Calculations with PBE in SIESTA are made one candidate at a time, to find which of 8 crystals of space group R-3m has a mean nearest-neighbour distance of 2.5967 Å, within 0.0300 Å.

Already on hand for all candidates is the mean atomic mass, given below.

```
candidate   mean atomic mass (u)
Zn2Al3GaO8                    29
Li4Mg2SnPb                    50
YIn4N5                        62
NaLiBi2F12                    42
YAl4N5                        27
YGa4N5                        44
TiSnC2                        48
GeSnSe2                       87
```

Earlier results for crystals of space group R-3m show that those with a higher mean atomic mass mostly have a larger mean nearest-neighbour distance as well, which helps guide the choice.

1. The first candidate is Zn2Al3GaO8, and its mean nearest-neighbour distance comes out as 1.9527 Å.
2. Below the target, then. Next in line is YIn4N5, chosen for its higher mean atomic mass of 62 u, and it gives 2.3847 Å.
3. Since the value is below the target, GeSnSe2 follows, its mean atomic mass of 87 u being higher. It returns 2.9220 Å.

In the end, no crystal turned up. Between 62 u and 87 u is where the mean atomic mass of the sought crystal ought to fall, according to both the rule behind the search and the values obtained so far, but every candidate not yet tried lies outside that band. The best near miss was YIn4N5, at 2.3847 Å.